Finding the biaxial strain in the (001) plane that gives Al3Ga (C2/m) a chosen density

The question here is which biaxial strain in the (001) plane sets the density of Al3Ga (C2/m) to 3.90 g/cm³, within 0.01 g/cm³, and we answer it with PET-OMAD-S calculations in UPET. The available settings are -3, -1.5, 0, +1.5 and +3 %, and no others.

The first run, at 0 %, gives 3.82 g/cm³. The value so far is too low. Since stretching a crystal usually lowers its density, the next run moves to -1.5 %, which gives 3.87 g/cm³. The last two runs, joined by a straight line, point to about -2.4 %. At -3 %, the nearest available setting, the result is 3.90 g/cm³. The result meets the target within the tolerance, and the search stops after three runs.